A mean nearest-neighbour distance of 2.442 Å, within 0.001 Å, is targeted for Fe (bcc) by varying the thickness of a film with (001) faces. All runs were made in VASP 6.6.1 with PBE. Apart from 5.7, 9.9, 14.2 and 18.4 Å, no settings are accessible to the runs.

At 14.2 Å, a value of 2.446 Å is obtained. This is too high, and from one run the direction to go is not known, so a second run is made at 18.4 Å. It gives 2.447 Å. Since the last step went the wrong way, 9.9 Å was used next and gives 2.441 Å. The result is close enough to the target of 2.442 Å, and three runs were needed in total.

For reference, the complete set of runs is given below, in the order in which they were performed.

```
thickness (Å)  mean nearest-neighbour distance (Å)
14.2                                         2.446
18.4                                         2.447
9.9                                          2.441
```